Target minimum direct gap: a search over crystals that contain lanthanum

Target: a minimum direct gap of 2.082 eV, within 0.100 eV, among 11 crystals that contain lanthanum. Candidates are computed one by one using vdW-DF2 in SIESTA 5.4.2. These calculations use structures relaxed with r2SCAN. Each candidate with its known mean atomic mass:

```
candidate    structure  mean atomic mass (u)
LaNbO4           P-4m2                    49
LaAlO3            R-3c                    43
La2TaNbO8           P2                    57
La2ScAlO6       P4/mmm                    45
La2ScAlS6       P4/mmm                    54
La2ScAlSe6      P4/mmm                    82
La4LuSc3O12        P-1                    53
LaBi3O8             Cm                    74
LaLuO3            C2/m                    72
LaSO              Cmce                    62
LaMnPO          P4/nmm                    60
```

Among crystals that contain lanthanum, a higher mean atomic mass has mostly gone with a smaller minimum direct gap in earlier results. The choice follows this.

The first candidate is La2ScAlSe6, with a minimum direct gap of 0.915 eV. Below the target, hence LaBi3O8 next, whose mean atomic mass of 74 u is lower. Result: 1.212 eV. Since the value is too low, we pick LaSO with its lower mean atomic mass (62 u) and obtain 2.118 eV. That is within tolerance. This crystal is the one looked for, and the search ends.